At what pressure does the maximum zone-centre phonon frequency without LO shift of InP (wurtzite) come to 320.43 cm⁻¹? A result within 0.50 cm⁻¹ is accepted, and each run is made with PBE in VASP 6.6.1. Calculations can be carried out at the following settings only: 0, 0.5, 1 and 1.5 GPa.

First, the calculation is carried out at 0 GPa. The result is 313.86 cm⁻¹.

The first run is made at an extreme setting and yields a value that is too low. The remaining settings all lie on one side of it, so 1 GPa is chosen next. The result is 320.60 cm⁻¹.

The target of 320.43 cm⁻¹ is thus met within the tolerance, and the search is complete after two runs.

From interpolation between the runs, the setting for exactly 320.43 cm⁻¹ is estimated to be about 0.975 GPa.